# Selecting among antimony-doped crystals that contain phosphorus by gap between filled and empty levels

The question is which of 12 antimony-doped crystals that contain phosphorus has a gap between filled and empty levels of 0.737 eV, within 0.050 eV. The gap between filled and empty levels is calculated for one candidate at a time, with PBE in VASP.

The distance to the site's neighbours of every candidate is known from earlier calculations. It is shown below.

```
candidate    crystal structure                      defect  mean distance to neighbours (Å)
SrHgPBr                   Pmm2  Sb-doped, cell of 32 atoms                            2.728
Al3Ga3As2P4               Pmm2  Sb-doped, cell of 24 atoms                            2.598
In2AsP                   P-4m2  Sb-doped, cell of 32 atoms                            2.799
GaInAsP                     Pm  Sb-doped, cell of 24 atoms                            2.732
Ga3In3As2P4               P3m1  Sb-doped, cell of 36 atoms                            2.765
Ga3InP4                    R3m  Sb-doped, cell of 32 atoms                            2.589
MgGeP2                   I-42d  Sb-doped, cell of 32 atoms                            2.704
Ga5AsP4                    I-4  Sb-doped, cell of 40 atoms                            2.605
Na3PSe4                P-42_1c  Sb-doped, cell of 32 atoms                            2.513
AlGa3P4                  P-4m2  Sb-doped, cell of 32 atoms                            2.580
Al2In3P5                   R3m  Sb-doped, cell of 30 atoms                            2.706
Al4In3As2P5                 Cm  Sb-doped, cell of 28 atoms                            2.716
```

Earlier results for antimony-doped crystals that contain phosphorus help here. In them, distance to the site's neighbours and gap between filled and empty levels mostly move in opposite directions. The choice of candidate follows from this.

The search begins with Sb-doped SrHgPBr, which gives 0.652 eV.

This result is too low. A crystal with a smaller distance to the site's neighbours is tried next. That is Sb-doped Al2In3P5, with a distance to the site's neighbours of 2.706 Å. It gives 0.739 eV.

This crystal meets the target within the tolerance. No further candidates are needed.